Searching crystals that contain oxygen for a target volume per atom

Among 11 crystals that contain oxygen, we want the one that reaches a volume per atom of 14.0 Å³, within 0.2 Å³. We compute the volume per atom with LDA in SIESTA, one crystal after another.

The table gives the mean atomic mass of each candidate, which we know from the start:

```
candidate,structure,mean atomic mass (u)
Na2TaNbO6,R3,42
SiGe2SnO8,Pmmm,35
ScNbO4,Pc,34
ZrHfO4,Cmmm,56
MgSnO2,P2_1/m,44
PbZrO3,cubic perovskite,69
BaSO3,P2_1/m,43
ZrHfTiNbO8,P2,45
TaSn2BiO6,Pmm2,72
Li8WO6,R-3,22
SbO2,C2/c,51
```

Here the mean atomic mass helps us. For crystals that contain oxygen, earlier results show that a higher mean atomic mass mostly means a larger volume per atom, so we pick candidates accordingly.

We start with SiGe2SnO8, and its volume per atom comes out at 9.7 Å³. Since we're below the target, we try ZrHfO4, with its higher mean atomic mass of 56 u. It gives 12.3 Å³. A straight line through the last two results aims at a mean atomic mass near 70 u. So we run PbZrO3, whose mean atomic mass of 69 u is the closest left, and get 13.9 Å³. Here we find it: this is the crystal we are after.